Our aim was to identify, among 13 crystals of space group R-3m, a crystal with an elastic constant C33 of 603.9 GPa to within 20.0 GPa. Each candidate's elastic constant C33 was calculated in turn with r2SCAN in the unnamed code. The table below lists the mean nearest-neighbour distance of the candidates, taken from calculations carried out earlier.

```
candidate  mean nearest-neighbour distance (Å)
Mg2Ni3B                                 2.3146
Sc3GaN4                                 2.2062
Sc3AlN4                                 2.1841
Ga3AlN4                                 2.0790
NaSbSe2                                 2.9263
Sc3InN4                                 2.2573
Y2ScGaN4                                2.2893
CsCd4P3                                 2.7334
HfNbB2                                  2.3354
SrNiCl6                                 2.3270
Nb2W3                                   2.7596
InAgSe2                                 2.8054
SrSi2                                   2.7179
```

Earlier results for crystals of space group R-3m show that those with a larger mean nearest-neighbour distance mostly have a lower elastic constant C33, and this was used to guide the choice of candidates.

For Nb2W3, the first candidate, the elastic constant C33 turned out to be 344.6 GPa. As that fell short of the target, HfNbB2 followed, a crystal with a smaller mean nearest-neighbour distance (2.3354 Å), and it gave 328.1 GPa. With HfNbB2, the result moved away from the target instead of toward it, a reminder that the mean nearest-neighbour distance does not decide everything. The search continued. With the value below the target, we moved to Ga3AlN4, whose mean nearest-neighbour distance of 2.0790 Å is smaller, and found 594.3 GPa. This is the crystal that was sought, so the search ended here after three runs.